## Looking through crystals that contain cadmium for the right transverse speed of sound

We had 9 crystals that contain cadmium and wanted one with a transverse speed of sound of 1.56 km/s, give or take 0.04 km/s. Each candidate took its own SevenNet-0 calculation in SevenNet, one after the other.

Here is the volume per atom for each candidate, as known from earlier calculations.

\begin{tabular}{lrr}
\hline
candidate & structure & volume per atom (Å³) \\
\hline
CdCu2SiO4 & Pmn2\_1 & 12.4 \\
MgCd4HgSe4S2 & Cm & 28.4 \\
Ti2ZnCdO6 & R3 & 11.4 \\
Cd2SeSO8 & Pm & 13.7 \\
CdSnP2 & Amm2 & 26.5 \\
Zn2CdCo6Si3 & Cmmm & 12.0 \\
ZnCd3Te2Se2 & P3m1 & 31.3 \\
Zn2Cd2TeSe3 & P3m1 & 28.2 \\
MgCd2CoO4 & P3m1 & 14.5 \\
\hline
\end{tabular}

For crystals that contain cadmium, earlier results suggested that when the volume per atom was larger, the transverse speed of sound was mostly lower. That steered the choice.

1. The search began with Cd2SeSO8, at 2.07 km/s.
2. Since the result was above the target, we moved to a larger volume per atom and took CdSnP2 (26.5 Å³), which gave 1.67 km/s.
3. The linear estimate from the last two results gave a volume per atom of about 30.0 Å³ for the target. Nearest among the rest was ZnCd3Te2Se2, at 31.3 Å³, with a result of 1.44 km/s.
4. A straight line through the last two results put the target at a volume per atom of about 28.8 Å³. Of the crystals left, MgCd4HgSe4S2 came nearest, with 28.4 Å³, and it gave 1.66 km/s.

The search came up empty. What we had computed, together with the rule behind the search, put the wanted volume per atom between 28.4 Å³ and 31.3 Å³. When we went through the candidates not yet tried, none of them had a volume per atom in that interval. Our closest result was 1.66 km/s, for MgCd4HgSe4S2.